The strain along [1-100] under uniaxial stress is sought at which the minimum direct gap of SnSe2 (CdI2 type) reaches 0.754 eV, within 0.020 eV. This is answered by calculations with PBE+D3 in GPAW 26.7.0. Available settings: -2, -1, 0, +1 and +2 %. No other settings can be run.

The first run is made at 0 %. It gives 0.969 eV. This result is too high. To find the direction, a second run is needed. At -1 %, it gives 1.062 eV. By a linear estimate, about +2.3 % is needed. This is rounded to +2 %. There, 0.766 eV is obtained. The result is close enough to 0.754 eV, and the search is complete.